### Search over biaxial strain in the (0001) plane for a wanted volume per atom of CdS (wurtzite)

Sought: the biaxial strain in the (0001) plane at which CdS (wurtzite) has a volume per atom of 25.85 Å³, within 0.05 Å³. Calculations with PET-OMat-S in UPET 0.3.1. Of all settings, only -1.5, -0.75, 0, +0.75 and +1.5 % can be used for runs.

The first run, at 0 %, gives 26.18 Å³. The value so far is too high. Since stretching a crystal usually gives it more volume, the next setting is −0.75 %, which gives 25.96 Å³. Correct direction but too small a step. Run at −1.5 % gives 25.73 Å³. The available settings cannot reach 25.85 Å³ within tolerance. It falls between the results for the neighbours −1.5 % and −0.75 %, of which −0.75 % is nearer at 25.96 Å³. Linear interpolation suggests a setting of about −1.11 %.